**Finding the pressure that gives MgF2 (rutile) a target volume per atom**

We look for the pressure that brings the volume per atom of MgF2 (rutile) to 10.6 Å³, allowing a deviation of 0.1 Å³. Each run uses PBEsol+D3(BJ) in GPAW. The available settings are 0, 2.5, 5 and 10 GPa, and no other values can be run.

Starting at 0 GPa, we obtain 10.8 Å³. The value so far is too high. Since pressure lowers the volume per atom, the next setting to try is 5 GPa, which gives 10.3 Å³.

From a straight line through the two latest points, the target should be near 2.0 GPa. At 2.5 GPa, the nearest possible setting, we get 10.6 Å³. Since this value lies within the tolerance, no further run is needed.